The goal is a density of 5.718 g/cm³, within 0.010 g/cm³, for ZrPtS4 (P2/m). The setting to adjust is the biaxial strain in the (100) plane, and each run uses PET-MAD-S 1.6+D3(BJ) in UPET. You may choose from -3, -2, -1 and 0 %, and no other settings are possible.

We start at 0 % and obtain 5.525 g/cm³. So far the result is too low, and it is known that stretching a crystal usually lowers its density. The search therefore continues with -1 % and obtains 5.590 g/cm³. Next, a linear estimate from the last two runs gives about -3.0 %, so the run is made at -3 %. It gives 5.719 g/cm³. That is close enough to 5.718 g/cm³ to lie within the tolerance, so the search stops after three runs.